## Finding the thickness of a film with (110) faces at which GaAlAs2 (I-42d) reaches a target minimum direct gap

Problem: for GaAlAs2 (I-42d), which thickness of a film with (110) faces brings the minimum direct gap to 1.27 eV within 0.01 eV? Each trial is an LDA calculation in SIESTA. The geometries come from an earlier relaxation with another method, HSE06. Runs are possible only at 6, 10, 14 and 18 Å.

The first run, at 18 Å, gives 1.30 eV. Since the first run sat at the end of the range and came out too high, the search can move in one direction only. Step: 14 Å, giving 1.27 eV. This is within the tolerance, and the search stops here, after two runs.